### Adjusting thickness of a film with (0001) faces to reach a set electron affinity in AlGaO3 (R-3)

For AlGaO3 (R-3), the thickness of a film with (0001) faces was sought at which the electron affinity equalled 3.01 eV to within 0.01 eV. The runs used PBE in VASP. Calculations could be carried out only at 4.5, 8.9, 13.4 and 17.9 Å.

A first calculation was made at 4.5 Å. The result was 3.23 eV. A value that was too high came from the first run, which had used the setting at the end of the range. The search therefore continued with 8.9 Å on the only side left, and this run gave 3.08 eV.

The direction was right but the distance too short, so 13.4 Å was tried next and gave 3.03 eV. Since the last step had not gone far enough, the next run went on to 17.9 Å. It gave 3.01 eV. This was within the tolerance of the target, and the search ended after four runs.